We want to know at which strain along [001] under uniaxial stress the volume per atom of Si6GeC5 (Cm) comes to 11.89 Å³, allowing a deviation of 0.01 Å³. Calculations with CHGNet 0.3.0 in the chgnet package give the answer. The runs can only be made at the following settings: -1.6, -0.8, 0, +0.8 and +1.6 %.

As a starting point, we take 0 %. The result is 11.87 Å³. We know that stretching a crystal usually gives it more volume. With the current value too low, this points to +1.6 % as the next setting, which gives 11.94 Å³. A straight line through the last two runs reaches the target at about +0.46 %. The nearest available setting is +0.8 %, which gives 11.90 Å³. At +0.8 %, with 11.90 Å³, the 11.89 Å³ target is met after three runs.